Searching crystals of three elements for a target band gap

Which of 8 crystals of three elements has a band gap of 6.61 eV, within 0.20 eV? I calculate the band gap with M08-SO in VASP 6.6.1, one candidate at a time. The crystal structures had been relaxed with r2SCAN before these calculations.

I already have the mean atomic mass for every candidate, as listed here.

| candidate | mean atomic mass (u) |
|---|---|
| Sn3Te2Se (P-3m1) | 115.05 |
| YAuO2 (P6_3/mmc) | 79.47 |
| LiYO2 (P6_3/mmc) | 31.96 |
| YAgO2 (P6_3/mmc) | 57.19 |
| YCuO2 (P6_3/mmc) | 46.11 |
| ZnHgSe2 (Cm) | 105.98 |
| CsYO2 (P6_3/mmc) | 63.45 |
| Pb3Te2Se (P-3m1) | 159.30 |

In earlier results for crystals of three elements, the band gap mostly falls as the mean atomic mass rises, so a higher mean atomic mass points to a smaller band gap. I picked candidates on that basis.

1. My first calculation is for YAuO2 and gives 5.97 eV.
2. To bring the value up, I pick CsYO2, with a lower mean atomic mass (63.45 u), and get 4.90 eV.
3. Contrary to the rule of thumb, CsYO2 took the value further from the target. The mean atomic mass clearly does not decide everything, and I go on. Since the value is below the target, I choose LiYO2, whose mean atomic mass is lower at 31.96 u. Its result is 6.95 eV.
4. The last two results, joined by a straight line, suggest a mean atomic mass of about 37.18 u. I take YCuO2 (46.11 u) as the nearest candidate left and get 6.79 eV.

It matches the target of 6.61 eV, so the search ends with this crystal.